The task: find the biaxial strain in the (100) plane that gives ZrO2 (P4_2/mnm) a mean nearest-neighbour distance of 2.0878 Å, within 0.0010 Å. We calculate with r2SCAN in VASP. We can run the calculation only at -2.4, -1.2, 0, +1.2 and +2.4 %.

At 0 % the calculation gives 2.1055 Å. Physics points the way here: stretching a crystal usually moves its atoms apart. With the value too high, we pick -2.4 %. The result is 2.0881 Å. This lies within the tolerance of the target, so the search ends.